In this section, 10 crystals with the Heusler structure were searched for one with a Fermi velocity of 4.2 ×10⁵ m/s to within 0.2 ×10⁵ m/s. The runs were made one after another with SCAN in GPAW. All structures used here had first been relaxed with PBEsol. The table below lists the mean atomic mass of the candidates, which was known before the search began.

```json
[
  {"candidate": "TiNbRu2", "mean atomic mass (u)": 85.7},
  {"candidate": "Ti2NiMo", "mean atomic mass (u)": 62.6},
  {"candidate": "ScInPd2", "mean atomic mass (u)": 93.2},
  {"candidate": "TiNbMo2", "mean atomic mass (u)": 83.2},
  {"candidate": "YInAg2", "mean atomic mass (u)": 104.9},
  {"candidate": "AgPd2Bi", "mean atomic mass (u)": 132.4},
  {"candidate": "Ti2IrMo", "mean atomic mass (u)": 96.0},
  {"candidate": "LiPd2Bi", "mean atomic mass (u)": 107.2},
  {"candidate": "LuInPd2", "mean atomic mass (u)": 125.7},
  {"candidate": "Lu2MgGa", "mean atomic mass (u)": 111.0}
]
```

Among crystals with the Heusler structure, a higher mean atomic mass had mostly gone with a higher Fermi velocity in earlier results. The choice of candidates followed this trend.

1. A first calculation, for TiNbRu2, gave a Fermi velocity of 3.1 ×10⁵ m/s.
2. The value lay below the target. The next candidate therefore had a higher mean atomic mass: Ti2IrMo, with 96.0 u, which gave 4.1 ×10⁵ m/s.

This result met the target of 4.2 ×10⁵ m/s within the tolerance, so the crystal sought had been identified after two runs.